## Picking a crystal by its maximum zone-centre phonon frequency without LO shift from crystals that contain manganese

We look for a maximum zone-centre phonon frequency without LO shift of 458.78 cm⁻¹, within 4.00 cm⁻¹, among 12 crystals that contain manganese, calculating one candidate at a time with PET-OMat-S in UPET. We already have the mean atomic mass for all of them, as listed below.

```
candidate   structure  mean atomic mass (u)
MnCrSi2        Pmn2_1                    41
MnFe2Co9       P4/mmm                    58
MnAlNiPd         P4mm                    62
Mn2NiAuAs2        R3m                    86
MnFe2Co          Pmmm                    56
Mn2NiAu        P4/mmm                    91
YMn2Sb2         P-3m1                    88
MnCoNi2          Pmmm                    58
MnFeNi4Pt2       Pmm2                    92
MnCoRu2          Imm2                    79
Mn4Co2SiGe      P-4m2                    55
MnFeSb          P-62m                    78
```

Earlier results for crystals that contain manganese show that those with a higher mean atomic mass mostly have a lower maximum zone-centre phonon frequency without LO shift. We use this to guide the choice. First comes MnFeSb: 264.48 cm⁻¹. Too low. We pick a crystal with a lower mean atomic mass, MnCrSi2 (41 u), and get 457.36 cm⁻¹. That matches 458.78 cm⁻¹ closely enough, and we have found our crystal.